The question was which of 10 crystals of space group C2/m came to a band gap of 4.80 eV, within 0.20 eV. Candidates were calculated one after the other with HSE06 in the unnamed plane-wave code. Structures used here came from an earlier relaxation with r2SCAN. Before the runs, the mean atomic mass of all candidates was available, as follows.

\begin{tabular}{lr}
\hline
candidate & mean atomic mass (u) \\
\hline
Al2O3 & 20.39 \\
Ta6Nb & 168.37 \\
Ni3Sn4 & 92.99 \\
WMo7N8 & 60.47 \\
In2O3 & 55.53 \\
Lu2ScAlO6 & 51.79 \\
Hf2Ta3 & 179.97 \\
W5Mo3N8 & 82.44 \\
Ga2O3 & 37.49 \\
Si & 28.09 \\
\hline
\end{tabular}

Previous results for crystals of space group C2/m had shown that the band gap was mostly smaller where the mean atomic mass was higher. This was used to pick candidates.

Run 1 was on Al2O3. The band gap came to 6.57 eV. Result too high. Moved to a higher mean atomic mass with WMo7N8 (60.47 u): 0.00 eV. A straight line through the last two results put the target at a mean atomic mass of about 31.19 u. Of those left, Si came nearest (28.09 u) and gave 0.80 eV. The search ended without a match. The results so far and the rule guiding the search indicated that the wanted crystal should have a mean atomic mass between 20.39 u and 28.09 u, but none of the untried candidates fell in that range. The closest result was that of Al2O3, at 6.57 eV.